Searching among crystals of space group P2/c for a prescribed band gap

Among 12 crystals of space group P2/c, a crystal with a band gap of 3.6 eV within 0.1 eV is sought. The candidates are calculated one after another with PBE+D3(BJ) in GPAW.

The following table lists the candidates together with their volume per atom, taken from earlier calculations.

```
candidate,volume per atom (Å³)
HfI4,39.81
ZrI4,39.80
HfCl4,27.28
ReCl4,23.62
SnI4,39.48
ZrCl4,27.24
SnCl4,26.96
ZrBr4,32.20
MgCdCl4,23.43
TiCl4,24.60
HfF4,12.46
SnF4,14.69
```

For crystals of space group P2/c, it is known from earlier results that the band gap is mostly smaller where the volume per atom is larger. This relation served as a guide in the search. Calculation of TiCl4 as the first candidate yields 2.4 eV. The value is too low, and SnF4, having a smaller volume per atom of 14.69 Å³, is therefore examined. It gives 3.6 eV. This crystal is therefore the one that was sought, and the search was concluded after two runs.